Question: at which biaxial strain in the (0001) plane does the minimum direct gap of ZrSiC2 (P6_3mc) reach 0.89 eV, within 0.01 eV? Answered with PBEsol calculations in Quantum ESPRESSO. Calculations can be done at 0, +1, +2 and +3 % only.

First run at 0 %: 0.84 eV. With the first run at one end of the range and its value too low, there is only one direction left to search. +1 % comes next and yields 0.88 eV. This meets the target within the tolerance, and no further runs are needed.